At what strain along [010] under uniaxial stress is the uniaxial stress of TiSi2 (Cmcm) equal to 2.65 GPa, within 0.40 GPa? We answer with MACE-MPA-0 runs in MACE. The search is restricted to -2, -1, +1 and +2 %, since no other settings can be run.

Start at −1 %: the result is −1.93 GPa.

The value is too low. We know that more stretching needs more tensile stress, so +2 % is the setting to try, and it yields 3.70 GPa.

Drawing a straight line through the last two points puts the target near +1.4 %. We run the nearest setting, +1 %, and get 1.90 GPa.

No setting meets the tolerance. The target 2.65 GPa lies between the results for the neighbours +1 % and +2 %, but neither is close enough. The nearer is +1 %, with 1.90 GPa, and a straight line between the two reaches 2.65 GPa at about +1.4 %.